Search among crystals that contain molybdenum for a crystal with the wanted shear modulus

Candidates come from a set of 15 crystals that contain molybdenum, and PET-OMAD-S calculations in UPET give the shear modulus of each in turn until one reaches 32.60 GPa, within 4.00 GPa.

From earlier calculations, the volume per atom of every candidate is already known:

```
candidate,volume per atom (Å³)
NbMo (P2_1/m),16.317
NbVMo2 (P2/m),15.233
CuRuMo2 (P4mm),13.940
VMoN2 (R-3m),9.159
Ta2MoS8 (Cmmm),24.736
WMoO5 (Cmmm),17.492
W2MoSi5Ge (Cm),13.593
TaMoN2 (Pmma),10.133
HfMoCN (P-3m1),11.123
Li2ZrMoO6 (R3),10.634
W3Mo5 (C2/m),15.483
Hf2MoN3 (P-3m1),10.901
MoSe2O9 (Cmmm),12.987
TiAlMo2 (P4/mmm),15.316
ZrTa2MoC2 (P3m1),13.851
```

The search draws on earlier results for crystals that contain molybdenum, which show that a larger volume per atom mostly comes with a lower shear modulus. First, we calculate MoSe2O9 and obtain 111.23 GPa. The result lies above the target. We move to a larger volume per atom and take WMoO5 (17.492 Å³), which yields 55.56 GPa. Too high, so we turn to Ta2MoS8, whose volume per atom of 24.736 Å³ is larger. It gives 29.90 GPa. This crystal is the one the search looks for, so the search ends here.